This section asks what biaxial strain in the (010) plane brings the band gap of FeRuS4 (P2/m) to 0.735 eV. A tolerance of 0.004 eV applies, and the calculations use PBEsol in VASP. Calculations are available only at 0, +0.5, +1 and +1.5 %.

At +1.5 %, the first calculation gives 0.677 eV. The first run used an extreme setting, and its value was too low. Only settings on one side therefore remain. The next run uses +0.5 %. It gives 0.735 eV. With this value the target is reached within the tolerance. The search is complete.